Which of 14 crystals that contain nitrogen has a maximum zone-centre phonon frequency without LO shift of 1101.3 cm⁻¹, within 9.0 cm⁻¹? The maximum zone-centre phonon frequency without LO shift is calculated one candidate at a time with PET-OMAD-S in UPET 0.3.1. The mean atomic mass of each candidate is already known. It is listed below.

```
candidate  structure  mean atomic mass (u)
LuScIn2N4       P2/m                  63.2
LuScGaN3        I4mm                  55.3
Zr2HfTaN4       P3m1                  74.7
In3As2N        I-4m2                  84.7
TiMoN          I-4m2                  52.6
Al2GaBN4        P3m1                  23.8
Y3Sc2AlN6       P3m1                  39.0
TaNb3V2N6      P-62m                  53.8
In3SbPN         P3m1                  85.2
Ta2RuCN2          Pm                  83.8
ZrHf2TiN4       P2/m                  69.0
ScAl2InN4       R-3m                  33.7
Sc4AlN5         R-3m                  27.7
MgAl4SnN6         Cm                  27.9
```

Among crystals that contain nitrogen, earlier results link a higher mean atomic mass to a lower maximum zone-centre phonon frequency without LO shift in most cases. We use this to choose. The search begins with LuScGaN3. The calculated maximum zone-centre phonon frequency without LO shift is 646.2 cm⁻¹. The result falls short of the target. We move to Al2GaBN4, with a lower mean atomic mass of 23.8 u, and get 1099.0 cm⁻¹. That is within the tolerance, so this crystal is the one sought. The search took two runs.